The search is for one of 11 crystals that contain niobium with a formation energy of -1.2516 eV/atom, give or take 0.0500 eV/atom. Each candidate is calculated in turn with PBEsol in GPAW 26.7.0. We can start from earlier results, which give the following values of mean nearest-neighbour distance for the candidates.

```
candidate   structure  mean nearest-neighbour distance (Å)
TaNbO5         Pmn2_1                                1.871
NbVN2           P-6m2                                2.101
NbAl10Co          R-3                                2.677
NbW2            P-3m1                                2.755
Nb2CuRu        I4/mmm                                2.743
NbCoRu2        P4/mmm                                2.666
TaNb3As2N2         Cm                                2.338
NbReB            Fmmm                                2.369
NbMoSiC          Pmm2                                2.292
Ta2NbC3          C2/m                                2.211
Hf5Nb3C8         P4mm                                2.244
```

Previous results give us a rule of thumb for crystals that contain niobium. When their mean nearest-neighbour distance is larger, their formation energy is mostly higher too, and this guides the choice. The first candidate is NbReB, with a formation energy of -0.4262 eV/atom. The value lies above the target. A crystal with a smaller mean nearest-neighbour distance should help, so Ta2NbC3 (2.211 Å) is next, giving -0.6731 eV/atom. That is too high, so the next pick has a smaller mean nearest-neighbour distance: NbVN2, at 2.101 Å. It gives -1.2325 eV/atom. So this is the crystal we set out to find, and it took three runs to get there.